The question is which of 14 crystals of four elements has a density of 7.258 g/cm³, within 0.300 g/cm³. I calculated the density for one candidate at a time, with PBEsol in VASP.

For all candidates, the mean atomic mass is known beforehand:

| candidate | mean atomic mass (u) |
|---|---|
| Zr2NiPtSi4 (Cmc2_1) | 69 |
| SrZnPF (P4/nmm) | 51 |
| LaNiPS (P4/nmm) | 65 |
| TiFeNiPt (P4mm) | 89 |
| Ca2FeMoSi2 (P-4m2) | 48 |
| Nb3V3CoRh (R3) | 74 |
| Ag6AsPSe8 (Pm) | 87 |
| ScRh6Se2C2 (Pm) | 77 |
| AlInAsN (R3m) | 58 |
| Be4CdSe3S2 (I-4m2) | 45 |
| Ta2Si3Ge3C2 (R3m) | 69 |
| CdCu2GeSe4 (I-4) | 79 |
| Lu2CoPtC2 (Pmmm) | 105 |
| Al6NiPt3Ru2 (Cm) | 84 |

The choice was guided by earlier results for crystals of four elements. In those, a higher mean atomic mass mostly came with a higher density. The search began with TiFeNiPt. That gives 11.291 g/cm³. Too high, so I picked AlInAsN, whose mean atomic mass is lower at 58 u. Its result is 5.194 g/cm³. That is too low. So the next candidate has a higher mean atomic mass: Nb3V3CoRh, at 74 u. It gives 8.515 g/cm³. That is too high. So the next candidate has a lower mean atomic mass: Zr2NiPtSi4, at 69 u. It gives 7.342 g/cm³. This is the one. The search among the crystals stops here.